This entry follows a search through 12 crystals that contain mercury for a shortest interatomic distance of 2.028 Å, within 0.040 Å. Each candidate is calculated in turn with PBEsol, using the unnamed plane-wave code. The table below gives the known mean atomic mass of each candidate.

\begin{tabular}{lr}
\hline
candidate & mean atomic mass (u) \\
\hline
Hg4Pt (Im-3m) & 199.5 \\
HgSb2O6 (P-31m) & 60.0 \\
HgO (P3\_121) & 108.3 \\
HgSe (zinc blende) & 139.8 \\
HgS (rock salt) & 116.3 \\
HgI2 (2H-MoS2 type) & 151.5 \\
HgS (zinc blende) & 116.3 \\
HgF2 (fluorite) & 79.5 \\
RbHgI3 (cubic perovskite) & 133.4 \\
HgS (P3\_221) & 116.3 \\
In2HgTe4 (I-4) & 134.4 \\
TiHgO3 (R-3c) & 59.3 \\
\hline
\end{tabular}

Since earlier results for crystals that contain mercury show a higher mean atomic mass mostly going with a larger shortest interatomic distance, the search follows that pattern when choosing candidates.

First up is HgSe. Its shortest interatomic distance comes out at 2.656 Å.

The result is above the target, so the next candidate should have a lower mean atomic mass. HgSb2O6, with 60.0 u, comes out at 2.005 Å.

So this is the crystal we were looking for.